Using LDA in the unnamed code, we calculate the density of 10 crystals of space group Cmmm one by one until a value of 3.759 g/cm³, within 0.100 g/cm³, turns up.

Here are the candidates with their known mean atomic masses:

```
candidate  mean atomic mass (u)
Al3Ni5                    46.80
YNi4Si                    58.63
SnSe                      98.84
H                          1.01
AlNi                      42.84
BaSr                     112.48
Ge                        72.63
C                         12.01
TiAl2                     33.94
TiSi                      37.98
```

Among crystals of space group Cmmm, a higher mean atomic mass has mostly gone with a higher density in earlier results, and this guides which candidate we try.

1. For Ge, the first crystal calculated, the density is 6.686 g/cm³.
2. The last value is too high. A lower mean atomic mass points to TiAl2, at 33.94 u, which gives 3.728 g/cm³.

That matches the target within the tolerance. This crystal is the one we were looking for.